A crystal with a lattice parameter a of 5.55 Å, within 0.02 Å, is sought among 17 crystals of space group R3 that contain oxygen. One candidate at a time is calculated with SCAN in VASP 6.6.1.

For all candidates, the mean atomic mass is known in advance, as listed below.

| candidate | mean atomic mass (u) |
|---|---|
| LiTaNbHO6 | 37.8 |
| ScAlBi2O6 | 58.6 |
| Sc2AlBiO6 | 42.2 |
| Sc3BiO6 | 44.0 |
| ScAl2BiO6 | 40.4 |
| Y2AlInO6 | 41.6 |
| Sc2AlInO6 | 32.8 |
| YAlIn2O6 | 44.2 |
| Li2TaNbO6 | 38.4 |
| MgHfZnSnO6 | 48.3 |
| LuAl3O6 | 35.2 |
| Al3BiO6 | 38.6 |
| YScAlInO6 | 37.2 |
| KLiTaNbO6 | 41.6 |
| NaLiTa2O6 | 48.8 |
| LiTaNbAgO6 | 48.5 |
| Na2BiSbO6 | 47.3 |

We rely on a trend found in earlier results for crystals of space group R3 that contain oxygen. A higher mean atomic mass there mostly comes with a larger lattice parameter a. This trend informs which candidate to try. Starting with LuAl3O6, the result is 4.98 Å. Too low a result calls for a higher mean atomic mass. The candidate ScAlBi2O6, at 58.6 u, gives 5.55 Å. This value is within the tolerance. The search ends with this crystal, after two runs.